**Tuning the volume per atom of CaCN2 (R-3m) by biaxial strain in the (0001) plane**

The question is which biaxial strain in the (0001) plane brings the volume per atom of CaCN2 (R-3m) to 14.417 Å³, within 0.020 Å³. It is answered by PBEsol calculations carried out with VASP 6.6.1. Runs are available at -1, -0.5, 0, +0.5 and +1 % and at no intermediate or further settings.

The first run, at 0 %, gives 14.310 Å³. The result so far is too low. Since stretching a crystal usually gives it more volume, the next run used +1 %, which gave 14.520 Å³. The straight line through the two most recent results crosses the target at about +0.51 %. At +0.5 %, the nearest setting available, the result is 14.415 Å³. At +0.5 %, the result of 14.415 Å³ meets the target of 14.417 Å³. In total three runs were needed.